Using the unnamed code with LDA+SOC, we searched for the pressure that brought the lattice parameter c of Si2GeSn (P3m1) to 6.57 Å, within a tolerance of 0.01 Å. Only the settings 0, 1, 2 and 4 GPa were available for the calculations.

At 2 GPa, the initial run resulted in 6.61 Å.

The result was too high, so the next setting was taken on the side indicated by the relation that pressure usually shortens the lattice parameters. 4 GPa was then calculated, giving 6.57 Å. The result was accordingly accepted as matching the target of 6.57 Å, and the search was stopped.